**Which of the crystals that contain palladium has the wanted heat capacity at 300 K**

Which crystal, of 11 crystals that contain palladium, reaches a heat capacity at 300 K of 22.11 J/(K·mol of atoms), within 0.10 J/(K·mol of atoms)? Candidates are calculated singly with PET-OMAD-S in UPET 0.3.1.

The mean atomic mass of each candidate is already known:

| candidate | mean atomic mass (u) |
|---|---|
| LiIn2Pd (Heusler) | 86 |
| ZrPdGe (half-Heusler) | 90 |
| GaPd (P2_13) | 88 |
| PdGe2 (fluorite) | 84 |
| SrPd2 (cubic Laves) | 100 |
| CaPd2Si2 (I4/mmm) | 62 |
| ZrPdSn (half-Heusler) | 105 |
| InPd3 (Cu3Au type) | 109 |
| TiPdGe (half-Heusler) | 76 |
| K2PdC2 (P-3m1) | 42 |
| ZrPd2Si2 (I4/mmm) | 72 |

In earlier results for crystals that contain palladium, mean atomic mass and heat capacity at 300 K mostly rise together. A candidate with a higher mean atomic mass is therefore expected to have a higher heat capacity at 300 K.

1. The first candidate is PdGe2, with a heat capacity at 300 K of 24.70 J/(K·mol of atoms).
2. Too high. Next comes K2PdC2, with a lower mean atomic mass of 42 u. Result: 21.54 J/(K·mol of atoms).
3. Too low. Next comes CaPd2Si2, with a higher mean atomic mass of 62 u. Result: 23.46 J/(K·mol of atoms).

The search for 22.11 J/(K·mol of atoms) ends without a match. Results so far and the search rule point to a mean atomic mass between 42 u and 62 u. None of the remaining candidates lies there. Of all three runs, the one for K2PdC2 came closest, at 21.54 J/(K·mol of atoms).